**Selecting one of the crystals of space group Imm2 that contain nitrogen by its band gap**

Target: a band gap of 0.74 eV, within 0.07 eV, among 8 crystals of space group Imm2 that contain nitrogen. Method: rev-vdW-DF2 in Quantum ESPRESSO, one candidate per run.

Earlier calculations give the formation energy for every candidate, as the following table shows.

```
candidate	formation energy (eV/atom)
AlB3PN3	-0.8299
AlB7N8	-1.0644
AlB3SbN3	-0.4437
B4P3N	-0.1727
B4PN3	-0.7318
InB7N8	-0.5514
AlB3N4	-0.9607
AlB3AsN3	-0.6989
```

A guide for the search comes from earlier results for crystals of space group Imm2 that contain nitrogen. Within this group, a higher formation energy mostly goes with a smaller band gap.

1. Candidate 1 is B4P3N, giving 0.22 eV.
2. The result lies below the target, which points to a lower formation energy. The next candidate is AlB3SbN3, with -0.4437 eV/atom, and it gives 0.73 eV.

That is within the tolerance, so this is the crystal the search was meant to find.